## Finding the number of layers that gives MoSe2 (P6_3/mmc) a wanted minimum direct gap

We want the minimum direct gap of MoSe2 (P6_3/mmc) to come to 2.112 eV, within 0.005 eV, by changing the number of layers. Calculations with HSE06@PBE in GPAW show when it does. Before these calculations, the structures had been relaxed with a different method, PBE+D3(BJ). The choice is limited to 1, 2, 3 and 5 layers, the only settings at which runs can be made.

Start with 1 layer: the result is 2.171 eV.

The first result, taken at an end of the range, was too high. That leaves settings on one side only, so we go on with 2 layers, which yields 2.115 eV. That is close enough to the target of 2.112 eV, and we are done after two runs.